A wanted band gap for HfO2 (P2_1/c): finding the right share of Hf replaced by Zr

At which share of Hf replaced by Zr does the band gap of HfO2 (P2_1/c) come to 3.96 eV, within 0.02 eV? This is found out here by a series of calculations with TPSS, carried out in VASP. For the relaxation of the crystal structures, which was done before these calculations, PBE had been used. The choice of settings is limited, since a run can be set up only at 0, 25, 50, 75 and 100 %.

At 50 %, the first run gives 3.88 eV. Since the value is too low and the right direction is not yet known, a second run is made at 75 %. This gives 3.77 eV.

From the last two runs, a straight line gives about 32 % for the target. The closest available setting, 25 %, is chosen, and 3.95 eV is found. The difference from the target, 3.96 eV, is now within the tolerance, so the search can be ended.